## Finding the pressure that gives PtS (P4_2/mmc) a chosen lattice parameter c

This section looks for the pressure at which the lattice parameter c of PtS (P4_2/mmc) comes to 6.091 Å (to within 0.003 Å). The calculations use PET-OMAD-S in UPET. The choice of settings is limited to 0, 2.5, 5, 7.5 and 10 GPa, and no further values can be calculated.

A first calculation at 0 GPa yields 6.066 Å.
With the first run already at an end of the range and its value too low, there was just one direction left to go. Moving that way to 2.5 GPa gave 6.072 Å.
A linear estimate from the last two runs puts the target at roughly 10.4 GPa. We therefore run at 10 GPa, the closest available setting, and obtain 6.123 Å.
A straight line through the last two runs reaches the target at about 5.3 GPa. The nearest available setting is 5 GPa, which gives 6.090 Å.
At 5 GPa, with 6.090 Å, the target of 6.091 Å is met. This took four runs.